The biaxial strain in the (0001) plane at which GeTe (R3m) reaches a target minimum direct gap

The task is to set the biaxial strain in the (0001) plane so that the minimum direct gap of GeTe (R3m) is 1.628 eV, give or take 0.004 eV. We use B3LYP calculations in PySCF. The crystal structures were relaxed with r2SCAN before these calculations. The runs are limited to -2, -1, 0, +1 and +2 %.

At 0 %, the first run gives 1.599 eV. This is below the target. We cannot yet tell which way to move. A second run at -2 % gives 1.651 eV. From the last two runs, a straight line puts the target near -1.1 %. We use -1 %, which is nearest. This gives 1.627 eV. This result is within the tolerance. The search took three runs in total.